Finding the biaxial strain in the (0001) plane at which GaCuO2 (R3m) has the desired Fermi velocity

The aim is to find the biaxial strain in the (0001) plane at which the Fermi velocity of GaCuO2 (R3m) comes to 1.59 ×10⁵ m/s, within 0.03 ×10⁵ m/s. Calculations with PBEsol in SIESTA are used for this. The runs are restricted to the settings -3, -1.5, 0, +1.5 and +3 %. Intermediate values cannot be computed.

The first run, at 0 %, gives 1.79 ×10⁵ m/s. This is too high. One run does not show which direction to take, so a second run is made at -1.5 %. It gives 1.61 ×10⁵ m/s. This agrees with the target of 1.59 ×10⁵ m/s within the tolerance. The search stops.